Which share of P replaced by Sb gives Nb2Cd3P4 (P-43m) a mean nearest-neighbour distance of 2.5220 Å? A deviation of up to 0.0030 Å is accepted. The mean nearest-neighbour distance is calculated with PBEsol in GPAW. Runs are possible only at 0, 25, 50, 75 and 100 %.

We start at 100 % and get 2.7149 Å. The result is too high, and the first run sat at the edge of the range. So only one direction is left. Running 50 % gives 2.5158 Å.

The runs at 50 % and 100 % lie on either side of the target. A run at 75 %, between them, gives 2.5240 Å. This meets the target, 2.5220 Å, within the tolerance. The search took three runs. The exact value 2.5220 Å would fall at roughly 68.9 %, by interpolation between runs.

The following table gathers the runs above in the order made.

| share replaced (%) | mean nearest-neighbour distance (Å) |
|---|---|
| 100 | 2.7149 |
| 50 | 2.5158 |
| 75 | 2.5240 |